The pressure at which the volume per atom of Al3Ga2P5 (I-4m2) attains 19.693 Å³, to within 0.060 Å³, is to be determined. For this purpose, calculations are carried out with SCAN using VASP. The settings open to calculation are restricted to 0, 1.5, 3, 4.5 and 6 GPa.

The search is begun at 0 GPa, where 20.337 Å³ is obtained. Because the current result is too high and pressure lowers the volume per atom, the search proceeds to 1.5 GPa. The value found there is 20.012 Å³.

A straight line drawn through the last two points meets the target at about 3.0 GPa. The next run is carried out at the nearest available setting, 3 GPa, with the result 19.707 Å³. With this result the target of 19.693 Å³ is reached within the tolerance, and the search is ended.